The target here is a volume per atom of 10.93 Å³ for Fe2Co2Ni (R3m), accepted within 0.06 Å³. Runs at different values of the biaxial strain in the (0001) plane are calculated with SevenNet-0 in SevenNet until one meets it. Calculations are possible at -4.5, -3, -1.5 and 0 %. Settings in between these values are not covered.

The starting point is 0 %, and the result there is 11.23 Å³.

So far the value is too high. It is known that stretching a crystal usually gives it more volume, and this points to -1.5 % as the next setting. The run there returns 10.90 Å³.

This result is within the tolerance, so the search ends here.